For Li2BiSbO6 (P4/m), I searched for the pressure that gives a change in volume per atom of -6.404 %, within 0.300 %. The runs used PBE in VASP. The runs are limited to 3, 6, 9 and 12 GPa.

Starting at 3 GPa, I got -2.440 %.

Since the first run already used a setting at the end of the range, there was nowhere to go but back. Its value had been too high. I moved to 6 GPa. That run gives -4.523 %.

A linear estimate through the last two runs points to about 8.7 GPa. 9 GPa is the nearest setting available, and it gives -6.379 %.

At 9 GPa I get -6.379 %, which is within tolerance. That ends the search after three runs.